The question is which strain along [001] under uniaxial stress gives PdPtTe4 (P2_1/c) a transverse strain of -0.91 %, with a tolerance of 0.09 %. Runs with r2SCAN in VASP 6.6.1 settle it. The setting must come from the list -2.4, -1.2, +1.2 and +2.4 %, as these are the only values at which a run is possible.

At +1.2 %, the starting point, the calculation yields -0.47 %. So far the value is too high. Given that a crystal that is stretched in one direction usually shrinks across it, the search turns to +2.4 %, where the calculation yields -0.91 %. Here the result reaches the target of -0.91 % within the tolerance, and the search ends.